The task is to find the pressure at which the density of Si3Ge2SnN8 (Pm) reaches 4.57 g/cm³, within 0.02 g/cm³. Calculations with PBEsol in VASP answer it. Settings are fixed in advance. They are 0, 5, 10 and 15 GPa, and runs are possible at these only.

The search starts at 10 GPa. The result is 4.86 g/cm³.

So far the result is too high. Since pressure raises the density, the search moves to 5 GPa. That run gives 4.71 g/cm³.

A linear estimate from the last two runs points to about 0.3 GPa. The closest setting that can be used is 0 GPa. The result there is 4.56 g/cm³.

This is within the tolerance. The search ends.